### Selecting from crystals of space group I-4m2 by minimum direct gap

Which of 14 crystals of space group I-4m2 has a minimum direct gap of 2.3 eV, within 0.1 eV? We answer this by calculating the minimum direct gap with PBE in VASP 6.6.1, one candidate after the other. The table below lists the volume per atom of every candidate, as known from earlier calculations.

```
candidate  volume per atom (Å³)
Zn4CdTe5                   30.8
Ga2In3P5                   24.1
Al3Ga2Sb5                  30.2
NbAlSi2O8                   9.9
Ga2InAsP2                  23.6
Si2Ge                      21.4
LaAgSO                     20.5
Al2GaP3                    20.9
Al3Ga2As5                  23.6
Al3Ga2P5                   20.9
Al3P2N                     16.8
Y2ScInN4                   13.6
CsGaF4                     21.5
NaAlH4                     12.2
```

To choose the next candidate, the workflow relies on earlier results for crystals of space group I-4m2: in these, a larger volume per atom mostly comes with a smaller minimum direct gap.

First up is Ga2In3P5, with a result of 0.7 eV.

The result is below the target. We move to a crystal with a smaller volume per atom, Al3P2N at 16.8 Å³, and obtain 0.8 eV.

That is too low, so the next candidate has a smaller volume per atom: NbAlSi2O8, with 9.9 Å³. It gives 3.5 eV.

Fitting a straight line to the last two results places the target at a volume per atom of about 13.0 Å³. Y2ScInN4, at 13.6 Å³, is the closest of those left, and its result is 0.8 eV.

The linear estimate from the last two results is a volume per atom of about 11.5 Å³. We take NaAlH4, the nearest candidate left with 12.2 Å³, and obtain 2.3 eV.

Its result is within the tolerance, so the search stops here with this crystal as the answer.